To find the pressure that gives Al2Ga2GeO8 (C2/m) a lattice parameter a of 11.72 Å (within 0.03 Å), I ran a series of PBEsol calculations in VASP 6.6.1. Only the following settings can be run: 0, 1.5, 3 and 6 GPa.

A first run at 0 GPa comes out at 11.93 Å.

So far the result is too high, and because pressure usually shortens the lattice parameters, the search moves to 1.5 GPa. That run gives 11.86 Å.

The last step went the right way but not far enough, so the next run is at 6 GPa, further on. It gives 11.66 Å.

With the target between the values at 1.5 GPa and 6 GPa, the next setting is 3 GPa. The result is 11.80 Å.

Between the neighbouring settings 3 GPa and 6 GPa the result passes through 11.72 Å, but neither run lands within tolerance, so no setting qualifies. The nearest is 6 GPa, giving 11.66 Å. A linear estimate between the two places the target near 4.7 GPa.